The question here is which of 12 crystals of space group Cm has a mean nearest-neighbour distance of 1.6705 Å, within 0.0400 Å. The mean nearest-neighbour distance is calculated one candidate at a time with PBEsol in GPAW 26.7.0.

Each candidate's mean atomic mass is known in advance and appears in the table below.

| candidate | mean atomic mass (u) |
|---|---|
| AlGa6As5P2 | 63.0 |
| Fe3Cu3Se4 | 67.4 |
| Al5In3Sb4As2P2 | 73.6 |
| Cd3Hg3Te5Se | 138.0 |
| Ga4GeSb2Te | 90.3 |
| WSiGe | 94.9 |
| TiSn3Te3SeS4 | 82.8 |
| Mg2SiGeO6 | 24.5 |
| YAl3B2N6 | 23.0 |
| Ga4Sb3As | 89.9 |
| K4AgAuP2 | 65.4 |
| Mn2Cd2Te3Se | 99.6 |

Earlier results for crystals of space group Cm show that those with a higher mean atomic mass mostly also have a larger mean nearest-neighbour distance. This was used to guide the choice of candidates.

1. WSiGe is calculated first, with a result of 2.6173 Å.
2. The value is too high. The next choice is therefore YAl3B2N6, which has a lower mean atomic mass of 23.0 u, and its result is 1.6927 Å.

This is within the tolerance of the target, so this crystal is the one that was looked for.